Candidates from a set of 12 crystals that contain aluminium are calculated in turn, with HSEsol+SOC in the unnamed code, until one has a density within 0.300 g/cm³ of 6.399 g/cm³. The candidates and their known mean atomic masses are listed here.

```
candidate   structure  mean atomic mass (u)
Al2Ni3Cu       P4/mmm                  48.9
Ta2Al3Ni     P6_3/mmc                  83.6
AlPt3          I4/mcm                 153.1
AlCu3      Cu3Au type                  54.4
Al2CuRh3       P4/mmm                  71.0
Ta2Al3Pt     P6_3/mmc                 106.3
ScHfAl         P4/nmm                  83.5
Ta2Al3Ir     P6_3/mmc                 105.8
Ta2Al3Rh     P6_3/mmc                  91.0
Al2CuPt3       P4/mmm                 117.1
Al2CuRu3       P4/mmm                  70.1
Zn3Al      Cu3Au type                  55.8
```

Among crystals that contain aluminium, a higher mean atomic mass has mostly gone with a higher density in earlier results. The choice of candidates follows this.

The calculation for Ta2Al3Ir, the first candidate, yields 11.759 g/cm³. The value lies above the target. Next comes Zn3Al, which has a lower mean atomic mass, namely 55.8 u, and gives 6.150 g/cm³. This is the crystal sought. The search ends after two runs.